**Finding the share of Cu replaced by Pt that gives LaCu5 (P6/mmm) a chosen formation energy**

We want the formation energy of LaCu5 (P6/mmm) at -0.6967 eV/atom, within 0.0300 eV/atom. Calculations with r2SCAN in VASP 6.6.1 tell us which share of Cu replaced by Pt achieves this. Here the calculation accepts only a few settings, namely 0, 40, 60, 80 and 100 %.

A first calculation at 80 % gives -0.7878 eV/atom. Too low. With only one run we lack a direction, so we calculate at 100 % and find -0.8398 eV/atom.

A linear estimate from the last two runs points to about 45 %. We run at 40 %, the closest setting we have, and get -0.5781 eV/atom. A straight line through the last two runs reaches the target at about 67 %. The nearest available setting is 60 %, which gives -0.7092 eV/atom. This result meets the target within the tolerance, and the search ends.